This workflow searches 17 films with (11-20) faces that contain antimony for one whose ionisation energy equals 4.000 eV to within 0.030 eV, calculating candidates one after another with PBE in GPAW.

The following table gives the band gap of the candidates, taken from calculations made earlier.

```
candidate           crystal structure                    film  band gap (eV)
InAlSb2(11-20)                   P3m1                   4.5 Å           1.49
Ga2BiSb(11-20)                    R3m                   9.0 Å           0.32
AgSbTe2(11-20)                   R-3m                   4.4 Å           0.76
Zr2Rh2BiSb(11-20)                 R3m                   9.0 Å           0.22
Ga3SbAs2(11-20)                  P3m1                   8.4 Å           0.90
Al3Ga2SbAs4(11-20)                R3m                   8.3 Å           0.99
AlGaSbP(11-20)                    R3m                   8.3 Å           1.03
AlInSbN(11-20)                    R3m                   3.9 Å           1.44
Mg2Sn2SbAs3(11-20)                  –  9 Å, Sb at the surface           0.45
AlGaInSb3(11-20)                 P3m1                   9.0 Å           0.77
Al4SbAs2P(11-20)                    –  8 Å, Sb at the surface           0.97
AlInSbP(11-20)                   P3m1                   6.4 Å           0.34
Al2GaSbAs2(11-20)                P3m1                   8.4 Å           0.95
Al2GaSb2As(11-20)                P3m1                   4.3 Å           1.52
Ga2InSbAs2(11-20)                P3m1                   8.6 Å           0.84
In3Sb2P(11-20)                   P3m1                   4.5 Å           1.29
Al5B5Sb2As8(11-20)                  –  9 Å, Sb at the surface           0.41
```

For films with (11-20) faces that contain antimony, a larger band gap has mostly been found together with a higher ionisation energy in earlier results. The search uses this to decide which candidate to calculate next.

Starting the search, InAlSb2(11-20) is calculated first and gives 5.187 eV. Since the result lies above the target, a crystal with a smaller band gap is taken next: Zr2Rh2BiSb(11-20), at 0.22 eV, which gives 3.983 eV. This crystal satisfies the target within the tolerance, which ends the search after two runs.